This part looks for the share of N replaced by C that gives NbN (NiAs type) a lattice parameter a of 3.047 Å, within 0.007 Å. All runs use PBEsol in Quantum ESPRESSO. Calculations are only available at the following settings: 0, 33.3, 66.7, 83.3 and 100 %.

We start at 0 %, which gives 2.957 Å. A first run at the outermost setting gave a value that was too low. The only way to go from there is toward the other end, so we tried 33.3 % next and got 2.995 Å. The linear estimate from the last two runs is about 79 %. The nearest setting we can use is 83.3 %, and it gives 3.071 Å. A linear estimate based on the last two runs gives about 68 %. The closest available choice is 66.7 %, which yields 3.044 Å. That falls within the tolerance, which finishes the search after four runs.